Goal: find among 12 sheets that contain bismuth one with an electron affinity of 4.813 eV within 0.030 eV. Candidates are calculated one after another using r2SCAN+D3(BJ) in the unnamed plane-wave code.

Earlier calculations give the mean nearest-neighbour distance for every candidate. These values are listed here.

\begin{tabular}{lrr}
\hline
candidate & form & mean nearest-neighbour distance (Å) \\
\hline
LuBiS2O & 2 layers & 2.44 \\
Bi4Sb2Te9 & 2 layers & 3.05 \\
Bi2Te3 & 2 layers & 3.10 \\
BiSe2 & 3 layers & 2.59 \\
BiSbS2I2 & 2 layers & 2.74 \\
GeBiTe3 & single layer & 2.67 \\
BiSbTeSe2 & turned 180°, Se over Se & 2.90 \\
Bi2Sb4Te9 & single layer & 3.03 \\
BiBrO & single layer & 2.61 \\
Bi2TeSe2 & 2 layers & 2.94 \\
In2Bi2Sb2Te9 & 2 layers & 2.97 \\
AgBiP2Se6 & 4 layers & 2.33 \\
\hline
\end{tabular}

Earlier results for sheets that contain bismuth show a trend. Those with a larger mean nearest-neighbour distance mostly have a larger electron affinity. This guides the choice of the next candidate. Starting candidate: LuBiS2O, with 4.128 eV. The result is below the target. In2Bi2Sb2Te9 has a larger mean nearest-neighbour distance (2.97 Å) and is tried next. It gives 4.812 eV. This is the crystal the search was for. The search ends.